Which of the crystals that contain indium has the wanted minimum direct gap

The aim is to find, among 12 crystals that contain indium, one whose minimum direct gap comes to 1.386 eV, within 0.040 eV. I ran r2SCAN in VASP for one candidate at a time. All structures come from an earlier relaxation with PBE+D3(BJ), and I used them as they were.

For all candidates the mean atomic mass was known beforehand, as listed here.

| candidate | structure | mean atomic mass (u) |
|---|---|---|
| InS | R3m | 73.4 |
| GaInS2 | R3m | 62.2 |
| InSbSe3 | R3m | 94.7 |
| InCuI3Br | Cm | 106.5 |
| InSe | P-6m2 | 96.9 |
| GaInTeSe | Cm | 97.8 |
| InAlN2 | P-6m2 | 42.5 |
| InAgP2O6 | C2 | 38.1 |
| InTe | R3m | 121.2 |
| In4Te2SeS | P3m1 | 103.2 |
| GaIn3Se4 | Cm | 91.3 |
| In3Se2S | Cm | 89.1 |

The choice of candidates follows earlier results for crystals that contain indium: there, those whose mean atomic mass is higher mostly have a minimum direct gap that is smaller.

I started with GaIn3Se4, whose minimum direct gap came out as 0.713 eV. The value lies below the target, so I went on to GaInS2, whose mean atomic mass is lower (62.2 u). It gave 1.377 eV. With this result within the tolerance, the search is over after two runs, and this is the crystal I was after.